### Which thickness of a film with (0001) faces gives SiO2 (P3_221) the minimum direct gap we want

Take SiO2 (P3_221). Which thickness of a film with (0001) faces gives it a minimum direct gap of 3.777 eV, to within 0.009 eV? We'll find out by running PBEsol in Quantum ESPRESSO. We can't pick any setting we like. We can run at 5.5, 7.3, 9.1 and 10.9 Å, and only there.

At 7.3 Å, the result is 3.671 eV. That's our starting point.

We're below the target. Which way to move? One run can't say. So we try 9.1 Å, and get 3.783 eV.

That is inside the tolerance. We end the search after two runs.